Wanted is the biaxial strain in the (0001) plane at which the maximum zone-centre phonon frequency without LO shift of AlCuO2 (R-3m) comes to 748.9 cm⁻¹, give or take 0.4 cm⁻¹. The answer comes from calculations with PET-OMAD-S in UPET. Results can be obtained at -0.5, 0, +0.5 and +1 % only.

The search begins at 0 %, which gives 746.3 cm⁻¹. The value is below the target. With one point the direction is unknown. A second run at +0.5 % gives 743.4 cm⁻¹. By a straight line through the last two results, the target lies at about −0.45 %. The nearest setting available is −0.5 %. There the result is 749.1 cm⁻¹. This is within the tolerance of the target. The search ends with three runs in total.